Finding a specified maximum zone-centre phonon frequency without LO shift among crystals that contain lead

We look for a crystal among 13 crystals that contain lead whose maximum zone-centre phonon frequency without LO shift is 237.9 cm⁻¹, to within 10.0 cm⁻¹. Each candidate is calculated separately with PET-MAD-S 1.6, using UPET.

Each candidate is listed below with its mean atomic mass, which is known in advance.

| candidate | mean atomic mass (u) |
|---|---|
| CdPbF4 (P4/mmm) | 65.93 |
| Ru2Pb3 (P-4c2) | 164.75 |
| CaPb2Cl6 (I4/mmm) | 74.13 |
| Zn5PbTe5S (P3m1) | 100.35 |
| Si2GePb3N8 (Pm) | 61.60 |
| Pb4TeSeS2 (C2/m) | 137.44 |
| Sn2Pb3Te4Se (Cm) | 144.84 |
| PtPb4 (Ccce) | 204.78 |
| K2Pb2SbP (P3m1) | 107.55 |
| PbBi2Te4 (I-4m2) | 162.22 |
| Mg2PbSe3 (P-3m1) | 82.12 |
| CdPb4Se5 (I-4m2) | 133.61 |
| MgPb3S4 (R-3m) | 96.77 |

To guide the choice, we rely on a trend seen in earlier results for crystals that contain lead: where the mean atomic mass is higher, the maximum zone-centre phonon frequency without LO shift is mostly lower. We begin with CdPb4Se5. Result: 178.4 cm⁻¹. The result is below the target. We therefore choose a candidate with a lower mean atomic mass, namely Zn5PbTe5S (100.35 u), and obtain 282.6 cm⁻¹. The last two results, on a straight line, point to a mean atomic mass of roughly 114.62 u. Among those left, K2Pb2SbP is closest (107.55 u). Result: 237.9 cm⁻¹. The search is complete: this is the crystal we were after, found after three runs.